The task is to find the strain along [100] under uniaxial stress at which Si8Ge7C (Amm2) has a uniaxial stress of 1.770 GPa, within 0.300 GPa. The calculations are carried out with r2SCAN in VASP. The set of available settings is limited to -2, -1, +1 and +2 %.

The first run, at -2 %, gives -3.422 GPa.
The current value is too low, and more stretching needs more tensile stress. This points towards -1 %, where the result is -1.677 GPa.
A linear estimate from the last two runs puts the target at about +1.0 %. The nearest setting we can use is +1 %, giving 1.571 GPa.
That is within the tolerance, so the search finishes after three runs.